# Locating the number of layers at which MoS2 (P6_3/mmc) attains a target ionisation energy

The target is an ionisation energy of 5.43 eV ± 0.02 eV for MoS2 (P6_3/mmc). The number of layers is varied and each setting is evaluated with PBE+rVV10L in VASP. Calculations are available only at the following settings: 1, 2, 3 and 5 layers.

At 3 layers, the initial calculation yields 5.48 eV. This is above the target. A second run at 1 layer establishes the direction and gives 5.95 eV. The result moved further from the target, so the setting is reversed to 5 layers, yielding 5.42 eV. This agrees with the target within the tolerance. The search ends after three runs.

The table below lists every run in the sequence in which it was carried out.

```json
[
  {"layers": 3, "ionisation energy (eV)": 5.48},
  {"layers": 1, "ionisation energy (eV)": 5.95},
  {"layers": 5, "ionisation energy (eV)": 5.42}
]
```